### Selection of a crystal with a given volume per atom from crystals that contain palladium

Objective: identify which of 14 crystals that contain palladium has a volume per atom of 16.32 Å³, within 0.40 Å³. The volume per atom is calculated for one candidate at a time with SevenNet-0 in SevenNet 0.13.0.

Each candidate is listed with its mean atomic mass, which does not need to be calculated.

```
candidate    structure  mean atomic mass (u)
CoNiPd2Si8        Pmmm                 46.26
Pd4SiGe         Pmn2_1                 87.73
Cs2HgPdCl6      I4/mmm                 78.55
PdPt3Si2Ge2         Pm                111.64
CoNi3Pd4          R-3m                 82.59
Co3Pd2          I4/mmm                 77.93
Pd3PtSi8         Pm-3m                 61.59
In2Au3Pd3Sn       P3m1                139.84
MnFeNi3Pd3       P-4m2                 75.77
Pd3GePb2          R-3m                134.38
SrPd2As2        I4/mmm                 90.06
Pd3PtTe4         P-3m1                128.09
Fe5Co2Pd2Pt       Amm2                 80.50
NdPd2Si2        I4/mmm                 82.65
```

The choice is guided by earlier results for crystals that contain palladium: in these, the volume per atom is mostly larger where the mean atomic mass is higher.

The first candidate is Pd3GePb2. Its volume per atom is 19.69 Å³. Since the value exceeds the target, the search moves to a lower mean atomic mass. PdPt3Si2Ge2, at 111.64 u, gives 16.09 Å³. The result agrees with the target of 16.32 Å³ within the tolerance. This crystal is therefore the one sought, found after two runs.